### Choice of biaxial strain in the (111) plane for a target band gap in AlSb (zinc blende)

For AlSb (zinc blende), the band gap is to be brought to 0.80 eV, within 0.03 eV, by choice of biaxial strain in the (111) plane. Each run is a calculation with PBEsol in VASP. The set of settings for which results can be obtained is limited to 0, +1, +2 and +3 %.

First run: 0 %, result 1.13 eV. The first run lies at a limit of the range, and its result is too high. Only one direction is left. The run at +2 % gives 0.79 eV.

The result lies within the tolerance, and the search stops here, after two runs. By interpolation between the runs, 0.80 eV lies at about +1.94 %.